The task is to find which of 10 crystals of two elements comes to a minimum direct gap of 3.55 eV, allowing 0.10 eV. The candidates are calculated with RPBE in Elk 10.4.9, one at a time. Before these calculations, the crystal structures were relaxed with PBE, which is another method. Before the search starts, the mean atomic mass of each candidate is known. The values are given below.

| candidate | mean atomic mass (u) |
|---|---|
| MgS (wurtzite) | 28.18 |
| GaAs (zinc blende) | 72.32 |
| Cu2O (Pn-3m) | 47.70 |
| MgSe (wurtzite) | 51.64 |
| K2S (antifluorite) | 36.75 |
| Cs2S (antifluorite) | 99.29 |
| MgO (wurtzite) | 20.15 |
| MgTe (wurtzite) | 75.95 |
| BAs (zinc blende) | 42.87 |
| CuCl (wurtzite) | 49.50 |

Among crystals of two elements, the minimum direct gap has mostly been found to decrease as the mean atomic mass becomes higher in earlier results, so this helped decide which candidate to try next. The first candidate is MgTe, and its minimum direct gap comes out as 2.54 eV. This is too low, so the next candidate has a lower mean atomic mass: MgSe, with 51.64 u. It gives 2.76 eV. Since the result is below the target, a crystal with a lower mean atomic mass is chosen next. This is BAs, whose mean atomic mass is 42.87 u, and it gives 3.26 eV. A straight line through the two latest results points to a mean atomic mass near 37.78 u. The remaining candidate closest to this is K2S (36.75 u). The calculation yields 2.75 eV. With K2S, the value moved away from the target instead of closer, which shows that the mean atomic mass does not decide everything. The search therefore continues. Since the result is below the target, a crystal with a lower mean atomic mass is chosen next. This is MgO, whose mean atomic mass is 20.15 u, and it gives 3.57 eV. With this value inside the tolerance, this crystal is the one that was looked for.